This section determines, by PBEsol+D3(BJ) calculations in GPAW, the strain along [0001] under uniaxial stress for which the band gap of Na4HgP2 (R-3m) is 0.97 eV, within 0.01 eV. The crystal structures were relaxed beforehand with PBEsol, a different method from the one used for these values. The admissible settings for a run are limited to -1.5, -0.75, 0, +0.75 and +1.5 %.

Starting at +0.75 %, the calculation gives 0.88 eV. This value is too low, and a single run does not show which way to go. A second run is therefore made at +1.5 %, giving 0.84 eV.

The straight line through the two most recent points crosses the target at about −0.94 %. A run at −0.75 %, the nearest available setting, gives 0.97 eV. As this is within the tolerance of the target value, no further runs were made. The search required three runs.